The question here is at which biaxial strain in the (001) plane the density of states near the Fermi level of YFe2Si2 (I4/mmm) reaches 0.912 states/eV per atom, within 0.008 states/eV per atom, and we answer it with LDA calculations in VASP 6.6.1. Structure relaxation was done separately with PBEsol before the calculations shown here. The settings open to us are -1, 0, +1 and +2 %, and no runs are possible in between.

The search begins at +2 %, where the value is 0.802 states/eV per atom. Since the extreme setting we began with gave a value that was too low, the search could only proceed in one direction. Running 0 % next gave 0.917 states/eV per atom. That is close enough to the target of 0.912 states/eV per atom, and no further runs are needed.